Task: find, among 11 crystals that contain cadmium, a crystal whose density is 4.758 g/cm³ (tolerance 0.100 g/cm³). Method: r2SCAN, program: VASP, one candidate per run.

The candidates, with their known mean atomic mass:

```
candidate            mean atomic mass (u)
CdSnAs2 (Aem2)                         95
MgCd3 (Cu3Au type)                     90
Mg2CdO3 (R3)                           35
Cd4Hg4Te6SeS (Pmm2)                   133
ZnCd2HgS4 (Cm)                         77
CdSnO3 (Cm)                            56
ZnCd5SeS5 (Cm)                         72
Mg2CdN2 (P-3m1)                        38
CaCdSn2O6 (R3)                         49
Al5Cd3 (P2/m)                          59
Mg3Cd (P6_3/mmc)                       46
```

The choice is guided by earlier results for crystals that contain cadmium: in these, a higher mean atomic mass mostly comes with a higher density.

1. Mg3Cd is calculated first and gives 3.616 g/cm³.
2. Too low, so a higher mean atomic mass is chosen: ZnCd2HgS4, at 77 u. Result: 5.350 g/cm³.
3. A straight line through the last two results puts the target at a mean atomic mass of about 66 u. Of the remaining candidates, ZnCd5SeS5 comes nearest (72 u). It gives 4.809 g/cm³.

This crystal meets the target 4.758 g/cm³ within the tolerance, so it is the one sought. The search ends after three runs.